Locating a target minimum direct gap among crystals that contain silicon

The search is for a crystal among 13 crystals that contain silicon whose minimum direct gap is 3.67 eV, within 0.20 eV. Candidates are calculated one at a time with AM05 in Quantum ESPRESSO 7.5. The crystal structures had been relaxed beforehand with PBEsol. The search can draw on the mean atomic mass of each candidate, already known and given in the table below.

| candidate | structure | mean atomic mass (u) |
|---|---|---|
| SiGe | zinc blende | 50.36 |
| Si3Ge5 | P3m1 | 55.93 |
| ZrHf2SiO8 | Pmm2 | 50.36 |
| SiO2 | I-42d | 20.03 |
| Si2SnO6 | C2 | 30.10 |
| ZnSiN2 | R3m | 30.37 |
| HfSi2O6 | C222 | 36.74 |
| Zn2SiSnO6 | R3 | 37.35 |
| Si2GeO6 | C2 | 24.98 |
| HfSiO4 | P-6m2 | 45.10 |
| Si5Ge3 | P-43m | 44.79 |
| Mg2SiSnN4 | I-4 | 31.43 |
| HgSiH2O4 | Pm | 36.84 |

For crystals that contain silicon, previous results indicate that the minimum direct gap is mostly smaller where the mean atomic mass is higher. The search uses this to select candidates. For ZrHf2SiO8, the first candidate, the calculated minimum direct gap is 1.74 eV. This is too low, so a crystal with a lower mean atomic mass comes next: Zn2SiSnO6, with a mean atomic mass of 37.35 u. It gives 2.44 eV. To raise the value, a crystal with a lower mean atomic mass is needed. ZnSiN2, with 30.37 u, gives 0.70 eV. The rule of thumb fails for ZnSiN2, whose result lies further from the target. Other things besides the mean atomic mass matter, and the search continues. Since the value is too low, SiO2 is chosen next for its lower mean atomic mass of 20.03 u. It yields 5.90 eV. A straight line through the last two results puts the target at a mean atomic mass of about 24.46 u. Among the crystals left, Si2GeO6 comes nearest, with 24.98 u, and it gives 4.91 eV. To bring the value down, a crystal with a higher mean atomic mass is needed. Si2SnO6, with 30.10 u, gives 3.57 eV. The result agrees with 3.67 eV within the tolerance, which identifies this crystal as the one sought.